## Matching a set defect formation energy within point defects in crystals that contain cadmium

We look among 10 point defects in crystals that contain cadmium for one whose defect formation energy is 2.652 eV, to within 0.300 eV. Each candidate is calculated separately with SevenNet-0 in SevenNet.

The table lists the outward shift of the neighbours of every candidate, taken from earlier calculations.

```
candidate   crystal structure                                                                  defect  mean outward shift of neighbours (Å)
ZnCdTeSe                   Cm                       Zn-on-Cd antisite (site 2 of 3), cell of 24 atoms                                -0.129
CdO                 rock salt                                             O vacancy, cell of 31 atoms                                -0.032
Cd2SeS                   R-3m                                             S vacancy, cell of 27 atoms                                 0.184
Zn3CdSn2O8                 Pm                              Zn vacancy (site 1 of 3), cell of 27 atoms                                 0.101
ZnCdSeS                  P3m1                             Se vacancy (next to 4 Zn), cell of 35 atoms                                -0.004
BeCdSi2P4                 I-4                                     Si-on-Be antisite, cell of 32 atoms                                 0.108
Cd3As2               P4_2/nmc                              Cd vacancy (site 1 of 3), cell of 39 atoms                                -0.062
MgZnCd2S4                P3m1  Zn vacancy, +0.5% biaxial strain in the (0001) plane, cell of 31 atoms                                 0.012
CdPtF6                    R-3                                            Pt vacancy, cell of 31 atoms                                 0.594
Mg2CdO3                 I-4m2                                            Mg vacancy, cell of 29 atoms                                 0.383
```

Among point defects in crystals that contain cadmium, a larger outward shift of the neighbours has mostly gone with a higher defect formation energy in earlier results, so the search uses that.

The Cd vacancy in Cd3As2 first. Its defect formation energy is 0.631 eV.

The result is below the target, so we move to a larger outward shift of the neighbours. The Zn vacancy in Zn3CdSn2O8 has 0.101 Å and gives 4.049 eV.

On a straight line through the last two points, the target needs an outward shift of the neighbours of roughly 0.034 Å. Nearest among those left: the Zn vacancy in MgZnCd2S4, at 0.012 Å. It gives 3.535 eV.

Since that is too high, we pick a crystal with a smaller outward shift of the neighbours, namely the O vacancy in CdO at -0.032 Å. It gives 3.079 eV.

So this is where the search stops. Going by the results so far and the rule we used to pick candidates, the crystal we want should have an outward shift of the neighbours between -0.062 Å and -0.032 Å. None of the untried candidates falls in that range. The closest we got was the O vacancy in CdO's, at 3.079 eV.